Using UPET 0.3.1 with PET-OMat-S, the workflow calculates the density of 12 crystals that contain nitrogen one by one until it finds a value of 7.618 g/cm³, within 0.200 g/cm³. Each candidate's mean atomic mass is already known and serves as a guide. The values are listed below.

\begin{tabular}{lrr}
\hline
candidate & structure & mean atomic mass (u) \\
\hline
Al3BN4 & P6\_3mc & 18.5 \\
CaZn2N2 & P2/m & 39.8 \\
ZrNb3C2N2 & P3m1 & 52.7 \\
TiTaNb4N6 & P3m1 & 57.0 \\
ZrW3N4 & P3m1 & 87.3 \\
TiCrMo2N4 & P2/m & 43.5 \\
SrMgZnN2 & P2/m & 41.1 \\
Sc2Mn2N3Cl3 & P-6m2 & 34.8 \\
Li2GeN2 & I4/mmm & 22.9 \\
ZrN & P6\_3/mmc & 52.6 \\
Sc7InN8 & R-3m & 33.8 \\
Sc2InN3 & P3m1 & 41.1 \\
\hline
\end{tabular}

Among crystals that contain nitrogen, earlier results show that those with a higher mean atomic mass mostly have a higher density. This guides the choice of the next candidate.

Beginning with SrMgZnN2, the workflow obtains a density of 4.787 g/cm³. The result falls short of the target, so the search moves to TiTaNb4N6, whose mean atomic mass of 57.0 u is higher. It gives 8.742 g/cm³. Drawing a straight line through the two most recent results places the target near a mean atomic mass of 52.5 u. The nearest remaining crystal is ZrN, at 52.6 u, which yields 6.152 g/cm³. A straight line through the last two results puts the target at a mean atomic mass of about 55.1 u. Of the remaining candidates, ZrNb3C2N2 comes closest with 52.7 u, and it gives 7.651 g/cm³. This crystal is therefore the one the search was looking for, and the search ends after four runs.